Which thickness of a film with (100) faces gives SrAl4 (I4/mmm) the wanted density of states near the Fermi level

Calculations with PBEsol in GPAW serve to determine the thickness of a film with (100) faces at which SrAl4 (I4/mmm) reaches a density of states near the Fermi level of 0.395 states/eV per atom, within 0.009 states/eV per atom. Calculations can be carried out only at the following settings: 6.6, 8.8, 11 and 13.2 Å.

At 8.8 Å, the first run gives 0.411 states/eV per atom. To find the direction, a second run is made at 11 Å, because the first value is too high. The result is 0.389 states/eV per atom. That result lies within the tolerance, so the search stops here after two runs.